Question: at which biaxial strain in the (001) plane does the volume per atom of Cr2WB3 (Amm2) reach 8.80 Å³, within 0.02 Å³? Calculations with PBEsol in VASP 6.6.1 are used to answer it. Only the following settings can be checked: -2, -1, 0, +1 and +2 %.

A first calculation at −2 % returns 8.70 Å³. At this stage the value is too low. Given that stretching a crystal usually gives it more volume, 0 % is the setting to try. It returns 8.93 Å³. From the last two points, a linear estimate places the target at about −1.1 %. The run at −1 %, the closest setting, returns 8.81 Å³. Since this is within tolerance, the search ends after three runs.